For SiSn (zinc blende) I look for the thickness of a hydrogen-capped film with (110) faces at which the electron affinity comes to 3.624 eV, within 0.020 eV, using PBEsol calculations in GPAW 26.7.0. Before these calculations, the structures had been relaxed with another method, namely PBE. Keep in mind that the only settings I am able to compute are 4.3, 6.4, 8.6 and 10.7 Å.

The first run, at 4.3 Å, gives 3.147 eV. Since the first run sat at the edge of the range and fell short, I can only move in one direction. I take 6.4 Å and obtain 3.382 eV. That moved in the right direction, though not far enough. The next run is at 10.7 Å, further on, and gives 3.627 eV. That meets the target: at 10.7 Å the value is 3.627 eV, and it took three runs.